The task is to find, among 13 crystals that contain magnesium, one whose minimum direct gap is 5.066 eV to within 0.100 eV. Each candidate is calculated separately with WC in FLEUR MaX-R8.1. Before these calculations, the structures had been relaxed with HSE06. We already know the mean atomic mass of each candidate. The values are these:

```
candidate           mean atomic mass (u)
MgCdTe2 (P-4m2)                       98
La2MgGeO6 (R-3)                       47
MgSe (zinc blende)                    52
Mg2NbAlO6 (Fm-3m)                     26
MgGeP2 (I-42d)                        40
La2MgHfO6 (R-3)                       58
Mg4Te3S (Cm)                          64
Mg3HgTe4 (P-43m)                      98
MgSiO3 (Cmcm)                         20
Mg3CdTe4 (P-43m)                      87
La2MgTiO6 (R-3)                       45
MgCdS2 (P-4m2)                        50
La2MgSiO6 (R-3)                       43
```

In crystals that contain magnesium, as earlier results show, the minimum direct gap is mostly smaller where the mean atomic mass is higher. This points to which candidate to take.

Our first choice is MgGeP2, and its minimum direct gap is 1.338 eV.

The value falls short of the target, which points to a crystal with a lower mean atomic mass. MgSiO3 has 20 u, and its calculation gives 5.134 eV.

Since this result lies within the tolerance, this crystal is the one sought.